We require the biaxial strain in the (001) plane that brings the strain normal to the plane of NiPtSi2 (Pm) to 0.823 % (tolerance 0.200 %). Runs were made with VASP at the PBEsol level. The settings that can be calculated are -1.6, -0.8, +0.8 and +1.6 %. Values in between cannot be run.

At −1.6 % the result is 1.740 %.

The value so far is too high. Since a crystal that is stretched in a plane usually gets thinner across it, the next setting is −0.8 %, on the side this indicates. It gives 0.849 %.

This meets the target of 0.823 % within tolerance. The search is complete after two runs.